Which of 10 films that contain thallium comes to a work function of 4.45 eV, give or take 0.05 eV? To find out, PBEsol calculations in GPAW 26.7.0 are run for one candidate at a time. For each candidate the mean nearest-neighbour distance is already known from earlier calculations, and these values are collected in the following table.

```
candidate        crystal structure                     film  mean nearest-neighbour distance (Å)
Zr9Tl2Cd(111)                    –   8 Å, Tl at the surface                                3.039
MgAlTlCu(001)                    –   7 Å, Tl at the surface                                2.638
MgTl2(0001)                      –   7 Å, Tl at the surface                                2.960
NaTl(001)                    Fd-3m                    5.6 Å                                3.235
TlBiS2(11-20)                 R-3m                    6.1 Å                                2.827
Tl2NiSnTe4(100)              I-42m                    8.4 Å                                2.735
Sr2Tl3Bi3(111)                   –  12 Å, Tl at the surface                                3.364
Tl2SnPbTe4(100)               C2/m                   22.2 Å                                3.080
Ta2AlGa4Tl(100)                  –   8 Å, Tl at the surface                                2.721
BaTl2(10-10)              P6_3/mmc                   18.2 Å                                3.259
```

Earlier results for films that contain thallium point to a tendency for the work function to be smaller when the mean nearest-neighbour distance is larger, and the search makes use of this.

1. The search opens with NaTl(001), for which the result is 2.89 eV.
2. Since the result lies below the target, the next candidate should have a smaller mean nearest-neighbour distance. The crystal Ta2AlGa4Tl(100), with 2.721 Å, gives 4.42 eV.

This result lies within the tolerance, and the crystal is the one sought.